To find the biaxial strain in the (11-20) plane at which the density of In2BSb3 (P-3m1) is 7.29 g/cm³, within 0.01 g/cm³, I ran a series of calculations with PET-OMAD-S in UPET. Bear in mind that the calculations can be set up at -2, -1, 0, +1 and +2 % and at no other settings.

The first setting was 0 %, with a result of 7.22 g/cm³. The value so far was too low, and since stretching a crystal usually lowers its density, the next setting had to lie on the side that corrects this. I chose -2 %, which gave 7.34 g/cm³.

The last two runs, joined by a straight line, point to about -1.2 %. I ran the nearest setting available, -1 %, which came out at 7.29 g/cm³. Since this lies within the tolerance, the search was complete after three runs.